For Sc2GaN3 (Immm), the pressure giving a lattice parameter c of 8.991 Å within 0.010 Å is searched for, using PET-OMat-S+D3(BJ) as implemented in UPET. The settings considered here are restricted to 0, 5, 10 and 20 GPa.

The first run, at 0 GPa, yields 9.241 Å. It is known that pressure usually shortens the lattice parameters. With the current value too high, the calculation was therefore repeated at 5 GPa, which yielded 9.170 Å.

A linear estimate from the last two runs places the target near 17.6 GPa. The closest setting available is 20 GPa, and it yields 8.989 Å. The target is thus reached within the tolerance, and the search was completed after three runs.

All runs described above are listed in the table below in the order in which they were performed.

| pressure (GPa) | c (Å) |
|---|---|
| 0 | 9.241 |
| 5 | 9.170 |
| 20 | 8.989 |